Screening films with (11-20) faces for a given band gap

Here is how I searched 12 films with (11-20) faces for a band gap of 3.0 eV, to within 0.1 eV. Each candidate was calculated separately with PBEsol+D3(BJ) in SIESTA.

For each candidate, the mean nearest-neighbour distance is known from calculations done before:

| candidate | crystal structure | film | mean nearest-neighbour distance (Å) |
|---|---|---|---|
| CdS(11-20) | wurtzite | 4.1 Å | 2.45 |
| Cd2HgS3(11-20) | P3m1 | 4.1 Å | 2.45 |
| CdZnS2(11-20) | P3m1 | 3.9 Å | 2.32 |
| In2S3(11-20) | R-3c | 13.1 Å | 2.53 |
| LaAgF4(11-20) | R-3m | 8.3 Å | 2.33 |
| Zn2AsBr(11-20) | R3m | 4.1 Å | 2.38 |
| KBiS2(11-20) | R-3m | 8.3 Å | 2.74 |
| MgZnO2(11-20) | P3m1 | 4.9 Å | 1.92 |
| AlInP2(11-20) | R3m | 8.1 Å | 2.40 |
| Zn3Cd2S5(11-20) | R3m | 7.8 Å | 2.33 |
| RbLaF4(11-20) | R-3m | 4.2 Å | 2.35 |
| ZnCdSe2(11-20) | R3m | 6.2 Å | 2.47 |

From what we already know about films with (11-20) faces, a smaller band gap usually comes with a larger mean nearest-neighbour distance. That guided the next pick.

I started with LaAgF4(11-20), whose band gap came out at 2.6 eV. As the last result was too low, the search moved to a smaller mean nearest-neighbour distance and took CdZnS2(11-20) (2.32 Å), giving 3.0 eV. So this one fits, and I did not need to look further.